Search among crystals that contain lutetium for a target elastic constant C12

Which of 13 crystals that contain lutetium has an elastic constant C12 of 33.0 GPa, within 4.0 GPa? Candidates are calculated one at a time with PET-OMat-S in UPET.

The volume per atom of each candidate is known from earlier calculations. The values are listed below.

| candidate | structure | volume per atom (Å³) |
|---|---|---|
| Cs2LuAuI6 | P4/mmm | 46.9 |
| LuYCo4 | F-43m | 14.9 |
| LuMnCoSi2 | I-4m2 | 14.8 |
| Lu2Pd2Si | P4/mbm | 19.6 |
| LiLu4InS8 | F-43m | 24.0 |
| LuPdSb | half-Heusler | 23.1 |
| LiLu4GaS8 | F-43m | 23.0 |
| LuCd2Pt | P4/mmm | 20.9 |
| SrLuFe2O5 | P4/mmm | 12.6 |
| LuMnRh2 | Heusler | 16.3 |
| Lu2Al8Co | P4/mmm | 17.5 |
| LuMgIn3Tl3 | P-4m2 | 26.2 |
| LuScMn2O6 | P-3m1 | 11.9 |

Among crystals that contain lutetium, a larger volume per atom mostly goes with a lower elastic constant C12. This is known from earlier results. We use it to choose the next candidate.

For LuMnCoSi2, the first candidate, the elastic constant C12 is 95.0 GPa. Too high a result calls for a larger volume per atom. The candidate LuMgIn3Tl3, at 26.2 Å³, gives 33.1 GPa. The result agrees with the target of 33.0 GPa within the tolerance. This crystal is the one looked for.